# Dependence of the volume per atom of B2O3 (P3_121) on strain along [0001] under uniaxial stress

For B2O3 (P3_121), the strain along [0001] under uniaxial stress is sought that gives a volume per atom of 8.88 Å³ to within 0.03 Å³. Each setting is evaluated with PBEsol in VASP 6.6.1. Calculations are available only at -3, -1.5, 0, +1.5 and +3 %, so the question can be answered only for these settings.

A first calculation is made at 0 % and gives 9.12 Å³. Given that stretching a crystal usually gives it more volume, and that the present value is too high, the setting -3 % follows. Its result is 8.86 Å³. Since the target of 8.88 Å³ is met within the tolerance, the search stops here. By interpolation between the runs, the value of exactly 8.88 Å³ corresponds to about -2.77 %.